### Which of the films that contain oxygen has the wanted electron affinity

Aim: among 8 films that contain oxygen, find one with an electron affinity of 6.7 eV, within 0.2 eV. Candidates are calculated one by one with PBEsol in GPAW. Earlier calculations give the band gap of each candidate:

| candidate | crystal structure | film | band gap (eV) |
|---|---|---|---|
| TiSiO4(100) | Cmmm | 15.6 Å | 1.0 |
| AlBiO3(11-20) | R3c | 8.0 Å | 2.1 |
| SnSiO4(010) | P2_1/c | 9.1 Å | 2.0 |
| HfTiO4(001) | P2_1 | 15.1 Å | 2.6 |
| NaHO(010) | P2_1/m | 8.4 Å | 2.7 |
| Ta2ZnO6(100) | P4_2/mnm | 9.5 Å | 3.2 |
| SnO2(100) | P4_2/mnm | 11.9 Å | 1.5 |
| NbNO(001) | P2_1/c | 7.6 Å | 1.6 |

The choice is guided by earlier results for films that contain oxygen: a larger band gap has mostly come with a smaller electron affinity.

The search starts with HfTiO4(001), which gives 1.8 eV.

To go up, the next choice is TiSiO4(100), whose band gap of 1.0 eV is smaller. It gives 6.6 eV.

That matches the target of 6.7 eV, so this is the crystal sought, found after two runs.